This search went through 11 crystals that contain silver to find one with a maximum zone-centre phonon frequency without LO shift of 302.17 cm⁻¹, within 9.00 cm⁻¹, with the maximum zone-centre phonon frequency without LO shift obtained for each candidate in turn from PBE calculations in SIESTA 5.4.2.

The mean nearest-neighbour distance of each candidate was already known from earlier calculations and is listed below.

```
candidate,structure,mean nearest-neighbour distance (Å)
La2AgAu4Sn,R-3m,3.065
Al2CuAg2,C2/m,2.751
LiAg3I4,C2/m,3.070
AgBiO2,R-3m,2.177
Li2Ag,R3m,2.793
NbAg7,Im-3m,2.858
LaAg,CsCl type,3.290
CdAg,Fd-3m,2.912
Cu2AgPt,P4/mmm,2.647
CaLiAlAg,F-43m,2.974
Ni3Ag,Cmmm,2.612
```

We used a trend seen in earlier results for crystals that contain silver: a larger mean nearest-neighbour distance mostly went with a lower maximum zone-centre phonon frequency without LO shift. The first candidate was AgBiO2, whose maximum zone-centre phonon frequency without LO shift came out at 520.49 cm⁻¹. With the result too high, we chose Cu2AgPt, whose mean nearest-neighbour distance of 2.647 Å was larger. Its calculation gave 230.57 cm⁻¹. A straight line through the last two results put the target at a mean nearest-neighbour distance of about 2.531 Å. Of the candidates left, Ni3Ag came nearest, at 2.612 Å, and it gave 300.69 cm⁻¹. The search ended with Ni3Ag, whose result of 300.69 cm⁻¹ met the target. It had taken three runs.